I searched for the biaxial strain in the (0001) plane that gives Mg3Au (P6_3/mmc) a volume per atom of 20.16 Å³, accepting a deviation of 0.05 Å³. All runs used optB88-vdW with CP2K 2026.2. It should be said that the calculations are restricted to -1.6, -0.8, 0, +0.8 and +1.6 %.

At 0 %, the calculation gives 20.55 Å³. At this point the result is too high. It is known that stretching a crystal usually gives it more volume, so the search moves to -0.8 %. This gives 20.28 Å³.

That moved toward the target without reaching it. Continuing in the same direction to -1.6 % gave 20.02 Å³. This concludes the search without success. The results for -1.6 % and -0.8 % lie on either side of the target of 20.16 Å³, and no setting exists between them, but both miss the tolerance. Closest is -0.8 %, which gives 20.28 Å³. Linear interpolation puts the target at approximately -1.17 %.